LuAlGa2S6 (R3): solving for the biaxial strain in the (0001) plane at a given volume per atom

Target: a volume per atom of 19.819 Å³ for LuAlGa2S6 (R3), give or take 0.050 Å³. The setting to find is the biaxial strain in the (0001) plane. Calculations are done with MACE-MPA-0+D3(BJ) in MACE. The available settings are 0, +1.5, +3 and +4.5 %. There are no runs at any other setting.

First run, at +4.5 %: 20.143 Å³. The value so far is too high. Since stretching a crystal usually gives it more volume, the next setting to try is +3 %, on the side that this points to. It gives 19.815 Å³. That is within the tolerance, so the search stops here.